Share of Cl replaced by I as a control on the volume per atom of NaCl (rock salt)

At which share of Cl replaced by I would the volume per atom of NaCl (rock salt) come to 28.094 Å³, within 0.500 Å³? We answered this with PBEsol runs in Quantum ESPRESSO. Only the settings 0, 25, 50, 75 and 100 % were accessible to the calculations.

Starting at 100 %, we obtained 32.897 Å³.

With the first run at one end of the range and its value too high, the remaining settings all lay on one side. We ran 75 % next and obtained 30.681 Å³.

A straight line through the last two runs reached the target at about 46 %. The nearest available setting was 50 %, which gave 28.162 Å³.

It was within the tolerance, so the search stopped there.